## Target mean nearest-neighbour distance of BAs (zinc blende): determination of the required biaxial strain in the (110) plane

Sought is the biaxial strain in the (110) plane at which BAs (zinc blende) has a mean nearest-neighbour distance of 2.0478 Å, within 0.0020 Å. Calculations with AM05 in VASP 6.6.1 are used. Only -1.2, 0, +1.2 and +2.4 % are supported as settings for new runs.

The first run, at 0 %, gives 2.0678 Å.

It is known that stretching a crystal usually moves its atoms apart. With the current value too high, -1.2 % was therefore chosen next, and 2.0475 Å was obtained.

Since the target is reached within the tolerance, the search is complete.